**Si (diamond): the minimum direct gap as a function of the thickness of a hydrogen-capped film with (001) faces**

This search looks for the thickness of a hydrogen-capped film with (001) faces at which the minimum direct gap of Si (diamond) equals 0.91 eV, with a tolerance of 0.07 eV. The calculations are done with PBE in VASP 6.6.1. The accessible settings are limited to 4.1, 8.2, 12.2 and 16.3 Å.

The search begins at 12.2 Å, which gives 1.12 eV. Since the value is too high and one run cannot indicate the direction, 8.2 Å is tried next and gives 1.50 eV.

Since the value moved away from the target, the direction is reversed. At 16.3 Å the result is 0.94 eV. This meets the tolerance. The search is complete.